A target maximum zone-centre phonon frequency without LO shift among crystals of space group P3m1

Which of 13 crystals of space group P3m1 has a maximum zone-centre phonon frequency without LO shift of 574 cm⁻¹? A deviation of up to 20 cm⁻¹ is accepted. The maximum zone-centre phonon frequency without LO shift is computed with MACE-MPA-0 in MACE 0.3.16, for one crystal after another.

Earlier calculations give the mean nearest-neighbour distance for every candidate. They are listed below.

| candidate | mean nearest-neighbour distance (Å) |
|---|---|
| Al3In3As4N2 | 2.303 |
| Pt7SiGe | 2.520 |
| Zn3GeO4 | 2.011 |
| CrRuWN3 | 2.055 |
| YAl2InN4 | 1.985 |
| VWMoC | 2.322 |
| CeYO3 | 2.330 |
| LaScAl2O6 | 2.082 |
| AlB2Sb2As | 2.243 |
| NiIrRu2 | 2.600 |
| In4Co3Au | 2.622 |
| Ge7Sn | 2.501 |
| Be3HgSeS3 | 2.191 |

Earlier results cover crystals of space group P3m1. They show that a larger mean nearest-neighbour distance mostly comes with a lower maximum zone-centre phonon frequency without LO shift. The workflow uses this to pick candidates.

The first calculation is for AlB2Sb2As. The maximum zone-centre phonon frequency without LO shift is 458 cm⁻¹. Since the value is too low, the next crystal needs a smaller mean nearest-neighbour distance. LaScAl2O6 has a mean nearest-neighbour distance of 2.082 Å. Its calculated value is 697 cm⁻¹. A linear estimate from the last two results points to a mean nearest-neighbour distance of about 2.165 Å. The closest remaining candidate is Be3HgSeS3, with 2.191 Å. Its result is 575 cm⁻¹. This is the crystal the search was looking for. It was found after three runs.